### Finding the pressure at which CoHSe2 (Cmcm) reaches a target mean nearest-neighbour distance

Question: at which pressure does the mean nearest-neighbour distance of CoHSe2 (Cmcm) reach 2.020 Å, within 0.003 Å? Calculations with PBEsol in VASP answer it. Runs are possible only at 0, 2.5, 5 and 10 GPa.

At 0 GPa, the first result is 2.048 Å. The value so far is too high. Since pressure usually brings the atoms closer together, the next run uses 2.5 GPa. It gives 2.032 Å.

A linear estimate places the target at about 4.4 GPa. Since 5 GPa is the nearest available setting, the next run uses it and gives 2.018 Å. This meets the target of 2.020 Å within the tolerance, and the search stops.